# Finding the biaxial strain in the (001) plane that gives HfGeO4 (Cmmm) a chosen minimum direct gap

The question is which biaxial strain in the (001) plane brings the minimum direct gap of HfGeO4 (Cmmm) to 1.786 eV, within 0.006 eV. Calculations with PBE in GPAW answer it. All crystal structures come from an earlier relaxation with LDA. Runs are possible only at -1, 0, +1 and +2 %.

Run one is at −1 %. It gives 1.822 eV. The first setting lay at the edge of the range. The resulting value was too high. The search could only continue in one direction. It continued with +1 %. The value there is 1.745 eV. A straight line through the last two results points to roughly −0.1 %. The next run uses 0 %, the nearest setting. It yields 1.783 eV. This meets the target of 1.786 eV within the tolerance. The search stops after three runs.